Target: a maximum zone-centre phonon frequency without LO shift of 459.72 cm⁻¹ for WSi2 (I4/mmm), within 1.00 cm⁻¹. Calculations with PBEsol in Quantum ESPRESSO 7.5 search over biaxial strain in the (100) plane. Available settings for runs: -1.5, -1, -0.5 and 0 %, and none in between.

The first run, at 0 %, gives 451.75 cm⁻¹. The first run sat at the edge of the settings and fell short. Only one side is left to try. -1 % comes next and yields 467.07 cm⁻¹.

A linear estimate from the last two runs puts the target near -0.52 %. The closest setting, -0.5 %, yields 459.58 cm⁻¹. That is close enough to 459.72 cm⁻¹, within tolerance, so no further run is made.

Table of runs, in order of execution:

```
strain (%)  max. phonon at Γ, no LO shift (cm⁻¹)
0                                         451.75
-1                                        467.07
-0.5                                      459.58
```